# A set band gap sought among crystals with the zinc-blende structure

Aim of this series: pick out, from 9 crystals with the zinc-blende structure, a crystal with a band gap of 1.585 eV within 0.080 eV, calculating one candidate at a time with mBEEF in VASP.

Before the runs, the mean atomic mass of all candidates was available, as follows.

| candidate | mean atomic mass (u) |
|---|---|
| CdS | 72.23 |
| GeSn | 95.67 |
| HgSe | 139.78 |
| TaC | 96.48 |
| AlAs | 50.95 |
| ZnS | 48.72 |
| ZnSe | 72.18 |
| TaSn | 149.83 |
| TaGe | 126.79 |

Guide for the choice: in earlier results for crystals with the zinc-blende structure, those with a higher mean atomic mass mostly had a smaller band gap.

Started with TaGe, which gave 0.000 eV. To bring the value up toward the target, a lower mean atomic mass was tried: ZnSe, at 72.18 u, which gave 1.933 eV. The last two results, joined by a straight line, placed the target near a mean atomic mass of 82.01 u. The nearest candidate left, CdS at 72.23 u, was run next and gave 1.828 eV. The last result was above the target. Next was GeSn, chosen for its higher mean atomic mass of 95.67 u, and it gave 0.000 eV. Stopped the search after four runs. The results and the search rule placed the mean atomic mass of the wanted crystal between 72.23 u and 95.67 u. No remaining candidate had a mean atomic mass in that range. The closest was CdS, with 1.828 eV.